## Solution: a crystal among crystals of space group C2/m with a set formation energy

We search 10 crystals of space group C2/m for a formation energy of −2.24 eV/atom, allowing 0.09 eV/atom. The candidates are calculated one after another with HSE06, using the unnamed code. We begin from earlier calculations, which give the following mean nearest-neighbour distance for the candidates.

\begin{tabular}{lr}
\hline
candidate & mean nearest-neighbour distance (Å) \\
\hline
Ta4NbMo & 2.766 \\
Al5Ag & 2.853 \\
GeSn2Te2Se2 & 2.869 \\
Ca3Nb2O8 & 1.936 \\
ZnCdHgO3 & 2.075 \\
Mg6Te5Se & 2.857 \\
Sn5PbTe6 & 3.168 \\
BaW2O6 & 1.980 \\
Sn5PbS6 & 2.863 \\
GdGa3O6 & 1.897 \\
\hline
\end{tabular}

Among crystals of space group C2/m, a larger mean nearest-neighbour distance mostly goes with a higher formation energy, according to earlier results. We use this to choose the next candidate.

First, Ta4NbMo is calculated. The result is −0.08 eV/atom. Since the value is too high, we choose GdGa3O6, whose mean nearest-neighbour distance is smaller, at 1.897 Å. Its result is −2.28 eV/atom. Since this result lies within the tolerance, this crystal is the one sought.